Matching a wanted band gap among crystals that contain silver

We search 11 crystals that contain silver for a band gap of 1.555 eV, allowing a deviation of 0.060 eV. The calculations, one candidate at a time, use revTPSS in VASP. All calculations start from structures that were relaxed with r2SCAN in a previous step.

Below you find the mean atomic mass of each candidate, taken as known before the search starts.

| candidate | mean atomic mass (u) |
|---|---|
| CaAg (Cmcm) | 73.97 |
| CuAgSn (I4/mmm) | 96.71 |
| Y2MgAg2Sn (P3m1) | 89.43 |
| InAgS2 (R-3m) | 71.70 |
| BaAg2GeS4 (I-42m) | 69.24 |
| AgNO3 (R3m) | 33.97 |
| AgPO3 (R-3) | 37.37 |
| BaAg2GeSeS3 (Cm) | 75.11 |
| HfAg5Sn2 (Pmm2) | 119.41 |
| AlAgO2 (P6_3/mmc) | 41.71 |
| In4NiAg6Au (Cm) | 113.51 |

The choice of candidates is guided by earlier results for crystals that contain silver, in which a higher mean atomic mass mostly comes with a smaller band gap.

We start with HfAg5Sn2, whose band gap comes out as 0.000 eV.

That falls short of the target, so we move to AlAgO2, which has a lower mean atomic mass of 41.71 u. The calculation gives 1.521 eV.

This is the crystal we wanted, found after two runs.